**Share of Ga replaced by Al as a means of fixing the lattice parameter c of LiGaO2 (R-3m)**

Aim: to find the share of Ga replaced by Al at which the lattice parameter c of LiGaO2 (R-3m) reaches 14.397 Å, within 0.008 Å. Method: MACE-MPA-0 calculations in MACE. Only the settings 0, 33.3, 66.7 and 100 % are available for the calculations.

Starting at 33.3 %, the calculation yields 14.522 Å. Too high. To learn which direction lowers it, the next run is at 66.7 %, which gives 14.472 Å. The step went in the right direction but not far enough, so the next run is at 100 %, further on. It gives 14.396 Å. The value is within the tolerance, which ends the search after three runs.